Finding the biaxial strain in the (001) plane that gives GeSnO4 (P2_1/c) a set in-plane stress

Task: find the biaxial strain in the (001) plane at which the in-plane stress of GeSnO4 (P2_1/c) reaches -4.69 GPa within 0.90 GPa, using rigid-ion Morse calculations in LAMMPS. Runs can be made at -1.6, -0.8, +0.8 and +1.6 % only.

The first run, at -1.6 %, gives -9.50 GPa.

So far the value is too low, and more stretching needs more tensile stress. This points to +0.8 %, giving 4.21 GPa.

A straight line through the last two runs reaches the target near -0.76 %. The nearest available setting, -0.8 %, gives -4.57 GPa.

The target of -4.69 GPa is met within the tolerance, and the search stops here.